# Screening crystals with the wurtzite structure for a given band gap

The search looks among 10 crystals with the wurtzite structure for one with a band gap of 3.17 eV, within 0.20 eV. Each candidate is calculated in turn with PBE0@PBE in GPAW 26.7.0. Structure relaxation was done earlier, with PBE.

For all candidates, the mean atomic mass is known in advance. The values are as follows.

```
candidate  mean atomic mass (u)
GaP                          50
ZnO                          41
GaN                          42
AlN                          20
SiGe                         50
MgS                          28
CdSe                         96
LiCl                         21
InP                          73
AlAs                         51
```

Among crystals with the wurtzite structure, a higher mean atomic mass mostly goes with a smaller band gap, according to earlier results. The search made use of this. The search begins with LiCl, which gives 7.96 eV. This lies above the target. A higher mean atomic mass is needed. InP has 73 u and gives 1.76 eV. This lies below the target. A lower mean atomic mass is needed. AlAs has 51 u and gives 3.08 eV. This crystal is therefore the one sought.